This search looked for the biaxial strain in the (0001) plane that gave YAlO3 (P3m1) a mean nearest-neighbour distance of 1.9593 Å, within 0.0010 Å. The mean nearest-neighbour distance was calculated with PBE, using CP2K 2026.2. We were able to run the calculations at -1, 0, +1 and +2 % and at no other settings.

A first run was made at 0 %. It gave 1.9674 Å. At this point the value was too high. From physics, stretching a crystal usually moves its atoms apart. Following this, −1 % was run next and gave 1.9587 Å. Since this lay within the tolerance, no further runs were needed, and two runs had been made in total.